At which biaxial strain in the (100) plane does the minimum direct gap of MgZn2CdO4 (Pmm2) reach 2.453 eV, within 0.006 eV? HSE06@PBE calculations in GPAW answer this. Before these calculations, all structures had been relaxed with LDA. Calculations are available only at -3, -2, -1 and 0 %.

The search begins at 0 % with a result of 2.407 eV. Because the first run, at the end of the range, gave too low a value, all remaining candidates lie on one side. The next is -1 %, with a result of 2.455 eV. The result meets the target of 2.453 eV within the tolerance. The search is complete. Interpolation between the runs puts the exact value of 2.453 eV at about -0.96 %.